For Ge2SiN4 (Cc), we are looking for the pressure that gives a minimum direct gap of 3.17 eV within 0.03 eV. Each run is a PBEsol calculation in GPAW 26.7.0. Only 0, 4, 8 and 16 GPa are open to us as settings for the runs.

The first run, at 0 GPa, gives 2.56 eV.

A value that is too low from the very end of the range narrows things down to one side. Our next run therefore used 4 GPa, and it returned 2.75 eV.

The linear estimate from the two most recent runs is about 12.8 GPa, so we went to the nearest available setting, 16 GPa. That gives 3.19 eV.

This meets the target of 3.17 eV within the tolerance, and the search is finished.